Here, PBEsol calculations in the unnamed code locate the share of Ba replaced by Sr that gives BaTe (rock salt) a band gap of 1.46 eV to within 0.01 eV. Only the settings 0, 25, 50, 75 and 100 % are available for this search.

The first run, at 25 %, gives 1.48 eV.

This is above the target. One run does not show which way to move, so a second run follows at 75 %. It gives 1.53 eV.

A straight line through the last two runs reaches the target at about 5 %. The nearest available setting is 0 %, and it gives 1.46 eV.

The value falls within the tolerance of the target, which ends the search.